For Ga3AsP2 (P3m1), the biaxial strain in the (0001) plane is sought at which the in-plane stress equals 0.77 GPa within 0.10 GPa. The search uses CHGNet 0.3.0+D3(BJ) as implemented in the chgnet package. It should be borne in mind that the workflow permits runs at -1.6, -0.8, +0.8 and +1.6 % alone.

Run one is made at -0.8 % and gives -0.78 GPa. It is known that more stretching needs more tensile stress. With the present value too low, the search therefore moves to +0.8 %, which returns 0.74 GPa. That lies within tolerance of the target of 0.77 GPa, and the search stops after two runs.